Among 11 films that contain chlorine, one with an ionisation energy of 6.5 eV, within 0.1 eV, is sought. Calculations use LDA in CP2K 2026.2, one candidate per run. The calculations used structures previously relaxed with PBEsol.

For each candidate, the band gap is available from earlier calculations. The values are as follows.

```
candidate           crystal structure                               film  band gap (eV)
Al2Ga2AsP2Cl3(100)                  –            10 Å, As at the surface           1.22
CsHClF(010)                      Ima2                              3.4 Å           4.81
KTlCl2(10-10)                   P-3m1                              7.5 Å           3.53
Ag5Br2Cl3(100)                   Immm                              3.9 Å           2.15
NaAgCl2(110)                   P4/mmm                             11.0 Å           1.13
Cu2BrCl(010)                   Pmc2_1                             19.8 Å           0.70
RbCl(001)                   rock salt                             13.1 Å           4.55
Si3SnCl(100)                        –  13 Å, H-capped, Cl at the surface           0.78
Al2Ga2SbP2Cl3(100)                  –            10 Å, Sb at the surface           1.23
Al2Ga2P3Cl3(100)                    –             10 Å, P at the surface           1.20
Ca2SbCl(11-20)                   P3m1                              4.6 Å           1.33
```

For films that contain chlorine, earlier results link a larger band gap to a higher ionisation energy in most cases. This trend guides which candidate comes next.

Candidate one, Cu2BrCl(010), yields 5.2 eV. The result is below target. Next is KTlCl2(10-10), with a larger band gap of 3.53 eV, giving 6.3 eV. RbCl(001) follows, chosen for its larger band gap of 4.55 eV. Result: 6.2 eV. RbCl(001) shifted the value the wrong way. Band gap does not account for everything here. CsHClF(010) follows, chosen for its larger band gap of 4.81 eV. Result: 6.5 eV. That meets the target within the tolerance. This crystal is the one sought, and the search ends here.